Which crystal, of 12 crystals of space group P4mm, reaches a Debye temperature of 516 K, within 10 K? Candidates are calculated singly with PBEsol in VASP.

Each candidate's volume per atom is already known from earlier calculations, as listed below.

```
candidate	volume per atom (Å³)
TiTaAlRu	15.6
Ta2Si3Ge	14.8
TiCr2WC2	10.7
Cu2Ag2TeSe	18.1
Rb2Mg2SbP	29.7
NbAlCoCu	13.0
K2Ag2TeSe	27.2
Li2Ag2TeSe	19.7
MnCdCoSi	12.9
Na2Ag2TeSe	23.0
CsSrBrCl2	37.8
NaTi2BiO6	12.2
```

The choice is guided by earlier results for crystals of space group P4mm: where the volume per atom is larger, the Debye temperature is mostly lower.

First: K2Ag2TeSe. Result: 180 K.

Too low. Next comes TiCr2WC2, with a smaller volume per atom of 10.7 Å³. Result: 640 K.

A linear estimate from the last two results gives a volume per atom of about 15.1 Å³. The closest remaining candidate is Ta2Si3Ge, with 14.8 Å³. It gives 509 K.

The result lies within the tolerance, so this is the crystal being sought.